At which biaxial strain in the (111) plane does the minimum direct gap of Li2O (antifluorite) come to 7.96 eV, within 0.02 eV? We answer this with calculations using G0W0@PBE in VASP 6.6.1. The geometries were not relaxed in this step, but earlier with r2SCAN. The settings available for the runs were -2, -1, 0, +1 and +2 %, and no others.

Starting with +1 %, we get 7.78 eV. The result falls short of the target, and one run gives no direction, so the next run is at +2 %. It gives 7.62 eV. A straight line through the last two runs reaches the target at about −0.1 %. The nearest available setting is 0 %, which gives 7.97 eV. The result is within the tolerance, so the search is complete after three runs in total.